Crystals that contain gallium: identification of a crystal with a target band gap

This section searches 14 crystals that contain gallium for a band gap of 1.941 eV, within 0.100 eV. Calculations are done individually with GPAW, using SCAN. Geometry relaxation had been carried out with PBE and was not repeated here. The following table lists the candidates with their mean atomic masses, which are known beforehand.

| candidate | structure | mean atomic mass (u) |
|---|---|---|
| Li3GaIn | R3m | 41.1 |
| Al2GaSb2As | Pm | 73.7 |
| GaInCu2O4 | P-3m1 | 47.0 |
| V6GaPb | Pm-3 | 72.8 |
| GaIn3SbAs3 | Pm | 95.1 |
| Sc2AlGaO6 | R3 | 28.3 |
| AlGa2As2N | Imm2 | 55.0 |
| Sc3AlGa2N6 | C2/m | 32.1 |
| Al2GaSb3 | P3m1 | 81.5 |
| GaP | WC type | 50.3 |
| GaIn3Br3 | Pm-3m | 93.4 |
| Al2Ga4SbAs2P3 | Cm | 58.1 |
| GaAlN2 | P-4m2 | 31.2 |
| GaInAs2 | P-4m2 | 83.6 |

In earlier results for crystals that contain gallium, mean atomic mass and band gap mostly change in opposite directions. Candidates are chosen accordingly.

1. The search starts with GaInAs2, which gives 0.000 eV.
2. Below target. Next is AlGa2As2N, with a lower mean atomic mass (55.0 u). Result: 0.000 eV.
3. The result falls short of the target. The next candidate has a lower mean atomic mass: GaAlN2 (31.2 u), which gives 3.202 eV.
4. Fitting a straight line to the last two points, the target corresponds to a mean atomic mass near 40.6 u. Li3GaIn, at 41.1 u, is the nearest candidate left and yields 0.000 eV.
5. A straight line through the last two results puts the target at a mean atomic mass of about 35.1 u. Of the remaining candidates, Sc3AlGa2N6 comes nearest (32.1 u), and it gives 1.744 eV.

The search ends without a match. Based on the results so far and the selection rule, the wanted crystal should have a mean atomic mass between 31.2 u and 32.1 u, but none of the remaining candidates falls in that range. The closest result was that of Sc3AlGa2N6, at 1.744 eV.